Which of 11 crystals that contain arsenic has a shear modulus of 37.13 GPa, within 0.80 GPa? The shear modulus is calculated with PET-OMat-S in UPET, one candidate at a time. Earlier calculations give the volume per atom of each candidate:

```
candidate   structure  volume per atom (Å³)
Al3CuAs2S2      P-4m2                21.008
In5AsP3N           Cm                24.568
Al3As2P        C222_1                22.599
Al4Ga4AsN7         Pm                12.413
Hg2GeSnAs4        I-4                28.201
Cs4Sb3As3          Cm                46.788
Ga2InAs3         Imm2                25.658
GaAlAs2         P-4m2                23.679
Ga5As4P           R3m                23.211
Al2Ga2As3P       Fmm2                22.920
Ga2InBAs4        P3m1                22.647
```

Among crystals that contain arsenic, a larger volume per atom has mostly gone with a lower shear modulus in earlier results. The choice follows this trend.

Starting with Hg2GeSnAs4 gives 21.86 GPa.

Since the value is too low, Ga2InBAs4 is tried next for its smaller volume per atom of 22.647 Å³. It gives 32.89 GPa.

Linear estimate: a volume per atom of about 20.512 Å³. Nearest remaining candidate: Al3CuAs2S2, at 21.008 Å³. Result: 37.62 GPa.

The result lies within the tolerance, so this is the crystal being sought.